### Selection of a crystal with a target minimum direct gap from crystals that contain germanium

Among 9 crystals that contain germanium, the one with a minimum direct gap of 1.5 eV, within 0.1 eV, is sought. The minimum direct gap is calculated with PBE+rVV10L in VASP for one candidate at a time. The crystal structures used here had been relaxed beforehand with PBEsol. The candidates are listed below together with their mean atomic mass, which is known beforehand.

| candidate | mean atomic mass (u) |
|---|---|
| Hf3Ge3N8 (Pm) | 62 |
| Hf3GeO8 (P-4m2) | 61 |
| SiGe3 (Cm) | 61 |
| Cd2WGeO6 (R3) | 58 |
| SiGe9 (Imm2) | 68 |
| Ge2N2O (Cmc2_1) | 38 |
| Si3Ge3N8 (Pm) | 30 |
| GeO2 (Pbcn) | 35 |
| Si4Ge5Sn (Cm) | 59 |

Among crystals that contain germanium, earlier results show that the minimum direct gap is mostly smaller where the mean atomic mass is higher. The candidates are chosen with this in mind.

1. A first calculation is made for Ge2N2O, yielding 2.8 eV.
2. A higher mean atomic mass is sought in the next candidate because the last result lies above the target. This leads to Cd2WGeO6, with 58 u, which gives 1.6 eV.

The target is thereby met within the tolerance, and this crystal is taken as the one looked for.